# Searching among crystals that contain zinc for a given Young's modulus

The question was which of 16 crystals that contain zinc would reach a Young's modulus of 164.2 GPa, to within 8.0 GPa. To answer it, the Young's modulus was calculated for one candidate after another with PBEsol, using VASP.

For each candidate, the mean nearest-neighbour distance was known from earlier calculations. The values were as follows.

\begin{tabular}{lr}
\hline
candidate & mean nearest-neighbour distance (Å) \\
\hline
ZnIn (C2/m) & 2.843 \\
Zn5SeS4 (R3m) & 2.331 \\
Zn3CdO4 (P-43m) & 2.008 \\
Mg4ZnCdO6 (P2/m) & 2.116 \\
Zn3SnSe2S2 (Cmm2) & 2.398 \\
SrCaZnN2 (Cmcm) & 2.069 \\
Mg3Zn2CdSe6 (P31m) & 2.500 \\
Zn2GeSnO6 (C2/m) & 1.915 \\
LaZnSi (P6\_3/mmc) & 2.686 \\
Ba2ZnMoO6 (Fm-3m) & 2.132 \\
Mg3ZnGe2O8 (R-3m) & 1.869 \\
Mg3ZnO4 (P-43m) & 1.974 \\
ZnSnN2 (P3m1) & 2.039 \\
ZnGaNi2 (P4/mmm) & 2.466 \\
ZnWO4 (P2/c) & 1.881 \\
Mg3Zn2O5 (C2/m) & 2.106 \\
\hline
\end{tabular}

For crystals that contain zinc, earlier results had shown that a larger mean nearest-neighbour distance mostly went with a lower Young's modulus. The next candidate was chosen with this in mind. The first candidate was ZnGaNi2, with a calculated Young's modulus of 110.3 GPa. This was too low, so a crystal with a smaller mean nearest-neighbour distance was chosen next: Mg4ZnCdO6, whose mean nearest-neighbour distance was 2.116 Å. It gave 218.9 GPa. A linear estimate from the last two results placed the target at a mean nearest-neighbour distance of about 2.292 Å. The nearest candidate left was Zn5SeS4 (2.331 Å), which gave 86.3 GPa. A linear estimate based on the last two results gave a mean nearest-neighbour distance of about 2.205 Å. The closest remaining candidate, Ba2ZnMoO6 at 2.132 Å, gave 165.4 GPa. This was the crystal that was being looked for, so the search ended.